Determination of the strain along [100] under uniaxial stress that sets the volume per atom of SiGeSnN4 (Pm)

This section determines the strain along [100] under uniaxial stress for which SiGeSnN4 (Pm) has a volume per atom of 12.69 Å³, with a tolerance of 0.01 Å³. The calculations were done with VASP 6.6.1 at the PBEsol level. Only the settings -1, -0.5, 0, +0.5 and +1 % can be run.

The search starts at 0 %, with a result of 12.73 Å³.

Given that the present value is too high and that stretching a crystal usually gives it more volume, the appropriate next setting is -0.5 %. It gives 12.69 Å³. The result is within the tolerance, so no further runs are needed. Total: two runs.